## A crystal with the wanted density among crystals that contain nickel

Question: which of 11 crystals that contain nickel has a density of 6.519 g/cm³, within 0.100 g/cm³? The density is calculated for one candidate at a time, with PBE in VASP.

The mean atomic mass, already known, is listed for each candidate:

```
candidate,mean atomic mass (u)
AlNi (P-1),42.8
Ni3Ge (Cu3Au type),62.2
Ni3Si (Fmm2),51.0
Cr2Ni (P6/mmm),54.2
NiCu2O3 (P6/mmm),39.0
Ni2F (P4/nmm),45.5
Al4Ni (I4/m),33.3
AlNi4 (P-6m2),52.4
FeNi2 (fluorite),57.7
NiSi2 (Pnnm),38.3
V3NiPb (Pm-3m),83.7
```

Among crystals that contain nickel, a higher mean atomic mass mostly goes with a higher density, according to earlier results. The choice follows this.

The first calculation, for FeNi2, gives 7.259 g/cm³.

The result is above target. Next comes Ni3Si, whose mean atomic mass is lower at 51.0 u, and it gives 7.702 g/cm³.

For Ni3Si the value went the wrong way. The mean atomic mass alone does not decide the outcome. Since the value is too high, a crystal with a lower mean atomic mass is chosen next. This is NiCu2O3, with 39.0 u, and it gives 6.015 g/cm³.

Linear estimate: target at a mean atomic mass near 42.6 u. Of the remaining candidates, AlNi at 42.8 u comes closest. Result: 5.700 g/cm³.

Contrary to the guide, AlNi gives a result further from the target. The search goes on with the mean atomic mass as a rough pointer only. To bring the value up, Ni2F is chosen (mean atomic mass 45.5 u, higher). Result: 6.458 g/cm³.

It meets the target of 6.519 g/cm³. This is the crystal sought.